Finding the biaxial strain in the (10-10) plane at which RbLaS2 (R-3m) reaches the wanted strain normal to the plane

For RbLaS2 (R-3m), the aim is to find the biaxial strain in the (10-10) plane at which the strain normal to the plane becomes -0.817 %, within 0.200 %. This was done with PBEsol, using the unnamed code. Keep in mind that we can run it at -2.4, -1.2, +1.2 and +2.4 %, and at no other setting.

The first run, at +2.4 %, gave -1.563 %.

The value so far is too low. Since a crystal that is stretched in a plane usually gets thinner across it, the next setting belongs on the side that corrects this, so I tried +1.2 %, which gives -0.793 %.

This result is close enough to -0.817 %, so no further runs are needed. The search took two runs in total.

Interpolating between the runs, exactly -0.817 % would be reached at about +1.24 %.